### Searching crystals that contain aluminium for a chosen minimum direct gap

The question: which of 11 crystals that contain aluminium has a minimum direct gap of 0.587 eV, within 0.080 eV? The minimum direct gap is calculated with vdW-DF-cx in SIESTA 5.4.2, for one candidate at a time. The geometries come from an earlier relaxation with PBEsol.

We start from the mean atomic mass, which is known for all candidates:

```
candidate,mean atomic mass (u)
AlGa2In3N6 (P31m),49.58
LaAlSi2O7 (C2),30.37
Al4GaIn7N12 (P3m1),47.89
Al2AsP (Pmn2_1),39.96
GaAlN2 (R3m),31.18
ScAlN2 (Pmc2_1),24.99
AlGaIn2SbAs3 (Pmm2),84.11
Al2GaInSe6 (Cm),71.23
GaAlP2 (P3m1),39.66
AlInCu2O4 (C2/m),41.61
Sc3Al2N5 (R-3m),25.89
```

Earlier results for crystals that contain aluminium show a pattern. Those with a higher mean atomic mass mostly have a smaller minimum direct gap. This guides our choice. The first candidate is Al2AsP. Its minimum direct gap comes out at 1.634 eV. Too high. The next candidate should have a higher mean atomic mass. We take AlGa2In3N6 (49.58 u), which gives 0.661 eV. So this crystal is the one sought. We stop here.